The target is a substitution energy of 2.047 eV, within 0.200 eV, among 12 point defects in crystals that contain magnesium. Each candidate is calculated in turn with MACE-MPA-0, using MACE.

Earlier calculations give the change in volume per atom of each candidate, as listed below.

| candidate | crystal structure | defect | change in volume (%) |
|---|---|---|---|
| MgZnTe2 | P-4m2 | Ga-doped, cell of 32 atoms | -0.4 |
| Mg2Cd4Se3S3 | P-3m1 | Br-doped, cell of 36 atoms | 2.1 |
| Mg5ZnO6 | P2/m | Cu-doped, cell of 48 atoms | -0.1 |
| Li2Mg | Cmcm | Pb-doped, cell of 36 atoms | -0.8 |
| KMgF3 | cubic perovskite | Sb-doped, cell of 35 atoms | 6.8 |
| Mg2AgPd | P4/mmm | Li-doped, cell of 32 atoms | 0.2 |
| CaMg2Bi2 | P-3m1 | Te-doped, cell of 30 atoms | -0.1 |
| CaMgSi | Pnma | Y-doped, cell of 24 atoms | -1.0 |
| MgS | P6_3mc | In-doped, cell of 32 atoms | 0.2 |
| CaMgC2N4 | C2/m | Sr-doped, cell of 32 atoms | 2.1 |
| MgF2 | Imma | Bi-doped, cell of 24 atoms | 1.5 |
| Mg2SeS | R3m | Sb-doped, cell of 28 atoms | 1.8 |

Earlier results for point defects in crystals that contain magnesium show that those with a larger change in volume per atom mostly have a higher substitution energy. This guides the choice among the candidates.

The first candidate is Ga-doped MgZnTe2, with a substitution energy of 0.660 eV. Since the result falls short of the target, Bi-doped MgF2 follows, its change in volume per atom being larger at 1.5 %. The result is 4.436 eV. Since the result exceeds the target, Cu-doped Mg5ZnO6 follows, its change in volume per atom being smaller at -0.1 %. The result is 1.848 eV. With this result, the crystal sought has been found, and the search stops after three runs.